This search finds the biaxial strain in its plane that gives ScAlCl6 (single layer) an electron affinity of 4.148 eV, within 0.010 eV. Each run is an SCAN calculation in VASP 6.6.1. Only the settings 0, +0.75, +1.5 and +3 % can be computed.

The first run, at 0 %, gives 4.026 eV. An extreme setting was tried first and returned a value below the target. The search continues on the one side left, with +1.5 %, which gives 4.148 eV. That result meets the target of 4.148 eV within the tolerance. The search stops after two runs.